To find, among 15 crystals of space group R32, the one with a minimum direct gap of 1.066 eV, within 0.100 eV, I calculated the candidates one by one using PBE in Quantum ESPRESSO 7.5. I should add that the structures used here had already been relaxed with PBEsol. The table below lists the mean atomic mass of each candidate, which was already known.

```
candidate  mean atomic mass (u)
KLiTa2O6                  50.39
Y2TiPbO6                  52.89
ScInO3                    41.55
ZrPbBi2O6                 81.24
MgHfO3                    50.16
YAlS3                     42.41
KLiNb2O6                  32.78
Y2SnPbO6                  59.97
ScGaO3                    32.54
YAlO3                     32.78
ZnSnO3                    46.42
LaLuAl2O6                 46.38
LaYAl2O6                  37.78
LaScAl2O6                 33.38
ZrGa2PbO6                 53.39
```

For crystals of space group R32, earlier results show the mean atomic mass and minimum direct gap mostly move in opposite directions: where the mean atomic mass is higher, the minimum direct gap is mostly smaller. That guided the choice. My first choice was ZrGa2PbO6, and its minimum direct gap turned out to be 2.677 eV. Since the result was above the target, I moved to Y2SnPbO6, with a higher mean atomic mass of 59.97 u, and got 1.294 eV. Being too high, the result pointed to a crystal with a higher mean atomic mass. That was ZrPbBi2O6, at 81.24 u, with a result of 1.073 eV. This is therefore the crystal the search was meant to find, reached after three runs.